The target is a band gap of 0.998 eV for BiSbTe3 (single layer), within 0.020 eV. The corresponding biaxial strain in its plane is located by a sequence of PBE+D3 calculations in CP2K. The available runs are restricted to -3, -1.5, 0, +1.5 and +3 %, and no intermediate settings can be computed.

A first calculation at -1.5 % gives 0.916 eV. As the result is too low and its dependence on the setting is not yet known, a second run follows at 0 %, which yields 0.818 eV. A linear estimate from the last two runs gives about -2.8 %. Since -3 % is the nearest available setting, it is used next, yielding 0.988 eV. The target, 0.998 eV, is thus reached within the tolerance after three runs.